We now ask which of 11 crystals of space group P-4m2 has a shear modulus of 24.31 GPa, within 4.00 GPa. The shear modulus is calculated with PBEsol in GPAW, one candidate at a time.

The table below summarizes the mean nearest-neighbour distance of each candidate, taken from earlier calculations.

```
candidate  mean nearest-neighbour distance (Å)
InAlSb2                                 2.7079
Hg4Te3Se                                2.7685
BeCuS2                                  2.1303
Si3Sn                                   2.4335
CsKCdSe2                                2.9976
AgGaS2                                  2.3620
Al2SbP                                  2.4718
SiSnC2                                  1.9828
AlBN2                                   1.6932
AlInBi2                                 2.7960
Cu2BrCl                                 2.3327
```

Among crystals of space group P-4m2, a larger mean nearest-neighbour distance has mostly gone together with a lower shear modulus in earlier results. This helps us decide which candidate to try next.

The first candidate is Hg4Te3Se, and its shear modulus comes out as 13.63 GPa. The result is below the target. We therefore choose a candidate with a smaller mean nearest-neighbour distance, namely InAlSb2 at 2.7079 Å, and obtain 24.88 GPa. That matches the target of 24.31 GPa, so this is the crystal we wanted, and the search is complete after two runs.